The search looks among 10 crystals that contain strontium for one with an elastic constant C44 of 65 GPa ± 2 GPa. Candidates are calculated one by one with MACE-MPA-0+D3(BJ) in MACE 0.3.16. Earlier calculations give the volume per atom of each candidate, listed below.

```
candidate   structure  volume per atom (Å³)
BaSrSeO        P4/mmm                  26.7
Sr2YFeO6        Fm-3m                  13.3
Sr4Sb2O        I4/mmm                  29.8
SrSc2B2O7         R32                  16.7
Ba2SrTi3O9      P-3m1                  12.6
SrCaHf2O6      P4/mmm                  13.8
NaSrIn3P4       P-43m                  27.4
SrCa2S3         P-3m1                  23.9
BaSrSO         P4/mmm                  24.7
BaSrTeO        P4/mmm                  30.9
```

The search draws on a trend seen earlier for crystals that contain strontium: a larger volume per atom mostly comes with a lower elastic constant C44.

We start with BaSrTeO: 18 GPa. To bring the value up, SrSc2B2O7 is chosen for its smaller volume per atom of 16.7 Å³. It yields 7 GPa. For SrSc2B2O7, the rule of thumb fails: the result moved away from the target. The volume per atom alone does not settle the matter, so the search goes on. Since the value is below the target, the next candidate has a smaller volume per atom: Ba2SrTi3O9 at 12.6 Å³, giving 105 GPa. A linear estimate from the last two results points to a volume per atom near 14.3 Å³. The closest remaining candidate is SrCaHf2O6, at 13.8 Å³, with 65 GPa. With this result the crystal in question is found, after four runs.